## Finding the share of Cu replaced by Ag at which AlNiCu3 (Cm) reaches a set density of states near the Fermi level

The density of states near the Fermi level of AlNiCu3 (Cm) should reach 0.634 states/eV per atom within 0.001 states/eV per atom. The share of Cu replaced by Ag is varied to find the point. Method: WC, program: SIESTA. Calculations can be done for 0, 33.3, 50, 83.3 and 100 % and for no other settings.

First setting 50 %. The value comes out as 0.637 states/eV per atom. This is too high. One run does not show which way to go, so a second run is made at 83.3 %. It gives 0.648 states/eV per atom. Drawing a straight line through the two latest runs points to about 41 %. So the next run is at 33.3 %, which gives 0.634 states/eV per atom. This lies within the tolerance. The search ends.